Picking a crystal by formation energy from crystals of four elements

Question: which of the 14 crystals of four elements has a formation energy of -2.72 eV/atom, within 0.10 eV/atom? I calculate the formation energy with PBE in VASP 6.6.1, one candidate at a time.

The candidates with their known mean atomic mass:

```
candidate              mean atomic mass (u)
CoIrRuSi6 (Imm2)                      57.86
Cu2ZnSnSe4 (Aem2)                     78.38
LiBe2GePb (P4/nmm)                    60.96
CsCaLiF4 (P4/mmm)                     36.56
CeFeIrP2 (I-4m2)                      90.03
Mn2Co5RhB2 (P4/mbm)                   52.91
Cr3Mo2Ge3C (P6_3/mcm)                 64.20
Al5Ga2InN8 (P-42m)                    31.33
YNbCd2O6 (Cc)                         50.26
MgTi2ZnO6 (R3)                        28.14
Zr3HfCr2N6 (P-3m1)                    53.35
Ba3Ti2SnO9 (P4/mmm)                   51.36
GaFeBi2O6 (R3)                        63.95
Hf2Ta3WC6 (C2)                        96.31
```

Earlier results for crystals of four elements show that those with a higher mean atomic mass mostly have a higher formation energy. I use this to choose the next candidate.

1. Run 1 is GaFeBi2O6, giving -1.34 eV/atom.
2. Too high. I switch to a lower mean atomic mass, choosing CsCaLiF4 at 36.56 u: -3.04 eV/atom.
3. Since the value is too low, I pick Ba3Ti2SnO9, whose mean atomic mass is higher at 51.36 u. Result: -2.77 eV/atom.

This is the crystal I was looking for, and the search ends after three runs.